### Finding the biaxial strain in the (0001) plane that gives TiSi6C7 (R3m) a chosen mean nearest-neighbour distance

For TiSi6C7 (R3m), the mean nearest-neighbour distance depends on the biaxial strain in the (0001) plane. The search seeks a mean nearest-neighbour distance of 1.9091 Å, within 0.0010 Å. The calculations use MACE with MACE-MPA-0. Runs can be made at -1.5, -0.75, 0, +0.75 and +1.5 % only.

The first run, at +1.5 %, gives 1.9133 Å. So far the value was too high. The search moved to +0.75 % because stretching a crystal usually moves its atoms apart. This run gave 1.9090 Å. The result lies within the tolerance. No further runs were needed.